# Search among films that contain gallium for a given ionisation energy

Of 10 films that contain gallium, the one whose ionisation energy equals 5.59 eV to within 0.05 eV is to be identified. Calculations are done singly, with HSE06@PBE using GPAW. The geometries were not relaxed in these calculations but taken from an earlier relaxation with LDA.

Earlier calculations provide the band gap for every candidate, as given in the following table.

| candidate | crystal structure | film | band gap (eV) |
|---|---|---|---|
| Ga2InAs3(100) | Imm2 | 4.1 Å | 2.17 |
| GaBP2(11-20) | R3m | 7.0 Å | 1.45 |
| Y2Ga5In3N10(11-20) | – | 8 Å, Y at the surface | 2.30 |
| Al2Ga3N5(110) | – | 8 Å, Al at the surface | 2.94 |
| Ga2AsP(11-20) | R3m | 9.7 Å | 1.40 |
| GaInN2(11-20) | – | 8 Å, In at the surface | 1.78 |
| GaIn2AsP2(010) | Imm2 | 6.1 Å | 0.94 |
| AlGaInAs3(11-20) | P3m1 | 8.1 Å | 1.69 |
| AlGa2Sb3(11-20) | P3m1 | 8.6 Å | 1.13 |
| AgGaS2(110) | I-42d | 5.9 Å | 2.69 |

Previous results for films that contain gallium point to a common tendency, namely that a larger band gap mostly accompanies a higher ionisation energy. This informs the choice.

The first calculation, for AgGaS2(110), yielded 6.78 eV. The result exceeds the target. The next candidate is therefore GaBP2(11-20), whose band gap is smaller at 1.45 eV. Its result was 5.77 eV. A linear estimate from the last two results placed the target at a band gap of about 1.23 eV. The nearest candidate left was AlGa2Sb3(11-20) (1.13 eV), which gave 4.93 eV. The straight line through the two latest results met the target at a band gap of about 1.38 eV, and Ga2AsP(11-20), at 1.40 eV, was the nearest candidate left. It gave 5.46 eV. After four runs, no crystal meeting the condition has been found. The results and the search rule together place the band gap of the wanted crystal between 1.40 eV and 1.45 eV, a range that no remaining candidate occupies. Nearest to the target of 5.59 eV was Ga2AsP(11-20), with 5.46 eV.